### Selection of a crystal by effective hole mass from crystals of four elements

Target: an effective hole mass of 2.30 mₑ, within 0.08 mₑ. Candidates: 13 crystals of four elements. Method: PBE+rVV10L in VASP, one candidate per run. The crystal structures were relaxed beforehand with PBEsol.

Each candidate has a band gap from earlier calculations. These are listed below.

```
candidate    structure  band gap (eV)
Sr3ScNbO7         I4mm          0.435
ScGa2InO6        P-3m1          2.166
Mg3ZnCd4Te8      I-4m2          1.250
Ti2SnPbO6       P4/mmm          1.002
Li2ZrMoO6           R3          2.673
BeCd5Se3S3        P3m1          0.645
MgCd5Se3S3        P3m1          0.740
LaNbPb2O6        Fm-3m          1.619
ZnCd5Se3S3        P3m1          0.618
Li2ZrWO6            R3          3.281
RbYCdAs2        Cmc2_1          0.812
Cd2WGeO6            R3          1.512
CdPbSeS            R3m          1.230
```

The search is guided by earlier results for crystals of four elements, in which a larger band gap mostly came with a larger effective hole mass.

Run 1: RbYCdAs2, with an effective hole mass of 0.43 mₑ. The result falls short of the target. Next comes Li2ZrMoO6, whose band gap is larger at 2.673 eV. Result: 2.03 mₑ. Fitting a straight line to the last two points places the target near a band gap of 2.987 eV. Li2ZrWO6, with 3.281 eV, is nearest among those left and yields 2.22 mₑ. The search ends with this crystal.